This workflow searches for the biaxial strain in the (0001) plane that brings the mean nearest-neighbour distance of TlBiTeSe (R3m) to 3.0762 Å (tolerance 0.0010 Å). Each run is a PET-MAD-S 1.6 calculation in UPET. Only the settings -3, -2, -1 and 0 % are available for runs in this workflow.

Starting at 0 % gives a value of 3.0930 Å. At this point the result is too high. It is known that stretching a crystal usually moves its atoms apart, so the search moves to -1 %, obtaining 3.0845 Å. The last two runs, joined by a straight line, point to about -2.0 %. Running at the nearest available setting, -2 %, gives 3.0760 Å. With 3.0760 Å at -2 %, the target of 3.0762 Å is met and the search stops after three runs.